# Biaxial strain in the (0001) plane and the band gap of Al2GaAs3 (P3m1)

This search looked for the biaxial strain in the (0001) plane that brought the band gap of Al2GaAs3 (P3m1) to 1.24 eV, within 0.02 eV, using revPBE+D3(BJ) calculations in VASP. The settings open to the runs were limited to 0, +0.5, +1 and +1.5 %.

The first calculation was done at 0 % and gave 1.32 eV.

Because the first run had already used an extreme setting and its value was too high, the search could only move in one direction. The next run used +0.5 %, which gave 1.24 eV. That value was close enough to 1.24 eV, and the search stopped there, having taken two runs.